We want to find the strain along [001] under uniaxial stress at which AlFe (CsCl type) has a volume per atom of 11.93 Å³, within 0.01 Å³. The runs are done with PBE in CP2K. Keep in mind that calculations are available only at -2, -1, 0, +1 and +2 %, so the answer has to be one of these settings.

At 0 %, the first calculation yields 11.89 Å³.
So far the result is too low. Recall that stretching a crystal usually gives it more volume. Following that, we try +2 % next and obtain 11.96 Å³.
Drawing a straight line through the last two results, we expect the target at about +1.1 %. The nearest setting we can use is +1 %, and it gives 11.93 Å³.
This is within the tolerance, so the search stops here.

All runs discussed so far are collected below in the order in which they were made.

```
strain (%)  volume per atom (Å³)
0                          11.89
2                          11.96
1                          11.93
```